## Selecting among crystals of space group Amm2 that contain oxygen by density

Out of 13 crystals of space group Amm2 that contain oxygen, one with a density of 5.358 g/cm³ is wanted, within 0.100 g/cm³. The density of each candidate is calculated separately, with PBE in Quantum ESPRESSO 7.5. For each candidate, the mean atomic mass is already known and is given in the following table.

```
candidate,mean atomic mass (u)
K4BiSbO5,51.6
NaLaTi2O6,35.4
BaSrRu2O6,52.3
RbLiTa2O6,55.0
LiTaO3,47.2
MgCd2SnO4,54.0
NbPb2SbO6,72.5
WMoO5,51.4
ZrNbGe2O6,42.5
Ca2TiSnO6,34.3
NbWO5,51.0
WMoO6,47.0
TaSbO5,54.7
```

For crystals of space group Amm2 that contain oxygen, earlier results indicate that the density is mostly higher where the mean atomic mass is higher. The choice of candidates follows this trend.

We start with WMoO5, which gives 6.338 g/cm³.

This is too high, so the next candidate has a lower mean atomic mass: ZrNbGe2O6, whose mean atomic mass is 42.5 u. It gives 5.000 g/cm³.

A linear estimate puts the target at a mean atomic mass of about 44.9 u. Of the remaining crystals, WMoO6 comes closest with 47.0 u, and its calculation gives 5.385 g/cm³.

This crystal meets the requirement, and the search ends here.